# Which of the crystals of the Cu3Au type has the required shear modulus

The aim is to find, among 15 crystals of the Cu3Au type, one with a shear modulus of 69 GPa to within 5 GPa. Each candidate was calculated in turn with MACE-MPA-0 in MACE.

The mean nearest-neighbour distance of each candidate is already known from earlier calculations:

| candidate | mean nearest-neighbour distance (Å) |
|---|---|
| Ni3Pd | 2.579 |
| LuIn3 | 3.251 |
| CeZr3 | 3.258 |
| TaRh3 | 2.760 |
| TaCo3 | 2.584 |
| HfIr3 | 2.809 |
| NbCo3 | 2.581 |
| MnNi3 | 2.529 |
| YPb3 | 3.454 |
| LaGa3 | 3.161 |
| NbRh3 | 2.765 |
| GdPt3 | 2.943 |
| YGa3 | 3.029 |
| AlCu3 | 2.603 |
| NbRu3 | 2.772 |

For crystals of the Cu3Au type, earlier results show that a larger mean nearest-neighbour distance mostly goes with a lower shear modulus. The choice of candidate follows this. For TaCo3, the first candidate, the shear modulus is 117 GPa. The value is too high, so the next candidate, GdPt3, has a larger mean nearest-neighbour distance (2.943 Å). It yields 69 GPa. That identifies the crystal sought, and no further candidates are needed.